Which biaxial strain in the (001) plane gives V6GaSi (Pm-3) a volume per atom of 13.50 Å³? We accept results within 0.05 Å³. The calculations use MACE with MACE-MPA-0. Only a fixed set of settings can be used. These are -1.5, 0, +1.5 and +3 %.

The first setting is 0 %. It gives 13.13 Å³. With the value too low, and knowing that stretching a crystal usually gives it more volume, we choose +1.5 %. This run gives 13.36 Å³. The linear estimate from the last two runs is about +2.4 %. The closest setting we can use is +3 %. There the result is 13.61 Å³. The search ends without a match. The settings +1.5 % and +3 % are next to each other, and 13.50 Å³ lies between their results. Both miss the tolerance. +3 % comes closest, at 13.61 Å³. Linear interpolation between the two gives about +2.3 %.